Which of 11 crystals of three elements has a band gap of 4.708 eV, to within 0.200 eV? Each candidate is calculated in turn with LDA in SIESTA. The geometries come from an earlier relaxation with PBEsol. Each candidate's mean atomic mass is available beforehand and is given in the table.

```
candidate  structure  mean atomic mass (u)
Sc3GaN4         R-3m                    33
Na5LiSe6       P-62m                    50
MoSiGe          I4mm                    66
SrCO3           Pnma                    30
VMoN2          P-6m2                    44
ScGaO3           R-3                    33
CdWF6            R-3                    51
Mg2SiO4         Pbam                    20
LiTaO3          Cmcm                    47
VMo4Si10      I4/mmm                    48
TiAlCo2       P4/mmm                    48
```

For crystals of three elements, previous results suggest that the band gap is mostly smaller when the mean atomic mass is higher, and the candidates are chosen with this in mind. CdWF6 is tried first and gives 0.763 eV. This is too low, so a crystal with a lower mean atomic mass is tried next: SrCO3, whose mean atomic mass is 30 u. It gives 4.267 eV. The result falls short of the target, so a crystal with a lower mean atomic mass is needed. Mg2SiO4, with 20 u, gives 4.571 eV. With this result the crystal sought has been found, and the search ends.